The goal is to find, among 11 crystals of space group P3m1 that contain sulfur, one with a transverse speed of sound of 1.611 km/s to within 0.030 km/s. We compute the transverse speed of sound candidate by candidate, using PET-OMat-S in UPET.

The table below lists the volume per atom of each candidate, known from earlier calculations.

| candidate | volume per atom (Å³) |
|---|---|
| Mg2Cu4Te3S3 | 23.250 |
| Cd3HgSeS3 | 27.285 |
| Cd4Hg2Se5S | 29.577 |
| CdCuS2 | 21.545 |
| Mn2TeS | 26.642 |
| Na12Zn2SeS7 | 22.328 |
| Zn2Cd2SeS3 | 23.983 |
| Cd2HgS3 | 26.415 |
| Cd4Hg2SeS5 | 27.024 |
| Mg5Zn3SeS7 | 22.444 |
| MgCd3SeS3 | 26.334 |

So for crystals of space group P3m1 that contain sulfur, earlier results say the volume per atom and the transverse speed of sound mostly move in opposite directions. A larger volume per atom tends to mean a lower transverse speed of sound, and we pick on that basis.

Our first calculation is for Zn2Cd2SeS3, which comes to 2.192 km/s.

The result exceeds the target, and the search turns to a larger volume per atom. The choice is Cd3HgSeS3, at 27.285 Å³, which yields 1.748 km/s.

The value is too high. A crystal with a larger volume per atom is taken next, Cd4Hg2Se5S (29.577 Å³), and gives 1.592 km/s.

So the search is over, since this crystal is the one being looked for.